Calculations with PBEsol in VASP are performed on one candidate at a time to find which of 14 crystals of two elements has a density of 7.11 g/cm³, within 0.20 g/cm³.

Each candidate's mean atomic mass, already known, is given in the table below.

| candidate | mean atomic mass (u) |
|---|---|
| BiTe (R-3m) | 168.29 |
| Ba3Sr (Fm-3m) | 124.90 |
| NaI (R3m) | 74.95 |
| GaAs (CsCl type) | 72.32 |
| MgTl (CsCl type) | 114.34 |
| Ti3Pt (Pm-3n) | 84.67 |
| TaSe2 (CdI2 type) | 112.96 |
| NaF (CsCl type) | 20.99 |
| GaSb (CsCl type) | 95.74 |
| HF (rock salt) | 10.00 |
| MgS (R-3m) | 28.18 |
| LaBi (rock salt) | 173.94 |
| TiMo (Cmmm) | 71.91 |
| SnO (NiAs type) | 67.35 |

The choice of candidates was guided by earlier results for crystals of two elements, according to which those with a higher mean atomic mass mostly show a higher density.

1. Calculation of MgS as the first candidate yields 2.66 g/cm³.
2. This result is too low, so a crystal with a higher mean atomic mass is taken next: TaSe2, with a mean atomic mass of 112.96 u. It gives 8.78 g/cm³.
3. A linear estimate from the two most recent results suggests a mean atomic mass of roughly 89.83 u. The closest candidate left is Ti3Pt, at 84.67 u, which yields 9.11 g/cm³.
4. The result for Ti3Pt moved away from the target, contrary to the rule of thumb, so the mean atomic mass alone does not decide the outcome. The search is nevertheless continued. To lower the result, a crystal with a lower mean atomic mass is selected: SnO (67.35 u). Its calculation yields 7.19 g/cm³.

This crystal is therefore the one that was sought, and the search was concluded after four runs.